Target: a density of 5.08 g/cm³ ± 0.01 g/cm³ for ZnCdSeS (P3m1). Runs with PBEsol in SIESTA vary the biaxial strain in the (0001) plane until the target is met. Runs are possible only at -2.25, -1.5, -0.75 and 0 %.

The first try uses 0 % and yields 5.03 g/cm³. With the value too low, the search turns to -1.5 %, because stretching a crystal usually lowers its density. The run gives 5.13 g/cm³. By a straight line through the two latest runs, the target falls at about -0.75 %. The closest setting, -0.75 %, yields 5.08 g/cm³. With this result inside the tolerance, the search ends. It takes three runs in all.